### Finding the biaxial strain in the (0001) plane that gives Hf2TeSeS2 (P3m1) a set mean nearest-neighbour distance

Using PBE+D3(BJ) in GPAW 26.7.0, we searched for the biaxial strain in the (0001) plane giving a mean nearest-neighbour distance of 2.641 Å for Hf2TeSeS2 (P3m1), to within 0.001 Å. The search was limited to the settings for which runs were possible, namely -1.2, 0, +1.2 and +2.4 %.

A first run at 0 % gave 2.631 Å.

So far the value had been too low. As stretching a crystal usually moves its atoms apart, the search continued at +1.2 %, where the result was 2.641 Å.

This met the target of 2.641 Å within the tolerance after two runs in total.